Task: find which of 13 crystals that contain hafnium has a volume per atom of 23.18 Å³, within 0.50 Å³. Volume per atom calculated one candidate at a time with PBEsol in Quantum ESPRESSO 7.5.

Table of candidates with mean atomic mass, known in advance:

```
candidate     structure  mean atomic mass (u)
SrMgHfTiO6         Pmm2                  43.4
Hf4P4C           I4/mmm                  94.4
HfSiSn2O8           I-4                  47.7
HfSe            WC type                 128.7
HfTi2N3            C2/m                  52.7
Li2HfMoO6            R3                  38.4
ZrHf6TiO16         Amm2                  61.1
ZrHf2TiN4          P2/m                  69.0
HfSi2GeO8          Cmm2                  36.3
HfAl2PbO6         I-42m                  53.6
Ba3ZrHf2O9       P4/mmm                  66.9
Hf5GeN8           F-43m                  76.9
HfGe        zinc blende                 125.6
```

Earlier results for crystals that contain hafnium show that a higher mean atomic mass mostly goes with a larger volume per atom. This guides the choice of candidates here. Start with Li2HfMoO6: 11.06 Å³. To bring the result up, Hf4P4C is calculated next, with a higher mean atomic mass of 94.4 u. It gives 23.30 Å³. This is the crystal sought. Search closed.